The pressure at which AuO2F6 (P-1) reaches a given mean nearest-neighbour distance

At which pressure does the mean nearest-neighbour distance of AuO2F6 (P-1) reach 1.7650 Å, within 0.0004 Å? Calculations with rev-vdW-DF2 in VASP answer this. For this question the available settings are 0, 2, 4 and 8 GPa, and the answer must be drawn from among them.

We begin at 2 GPa and obtain 1.7638 Å. The value so far is too low. Since pressure usually brings the atoms closer together, the next setting lies on the side that corrects this, and it is 0 GPa. It gives 1.7660 Å. No available setting reaches 1.7650 Å within the tolerance. The target lies between the results for the neighbouring settings 0 GPa and 2 GPa, but neither result is close enough. The closer of the two is 0 GPa, with 1.7660 Å. A straight line between the two results reaches the target at about 0.9 GPa.